### Search for the strain along [0001] under uniaxial stress that gives CdS (wurtzite) a target band gap

The question is at which strain along [0001] under uniaxial stress the band gap of CdS (wurtzite) reaches 1.018 eV, within 0.006 eV. Calculations with PBEsol in VASP answer it. Calculations can be performed at 0, +1, +2 and +3 % and at no other setting.

The first run is made at 0 %. It gives 1.086 eV. Step one took the extreme setting. The value came out too high. This leaves settings on a single side. +1 % is chosen next. The result is 1.052 eV. A straight line through the last two runs reaches the target at about +2.0 %. The nearest available setting is +2 %. It gives 1.014 eV. The target of 1.018 eV is met within the tolerance. The search stops here.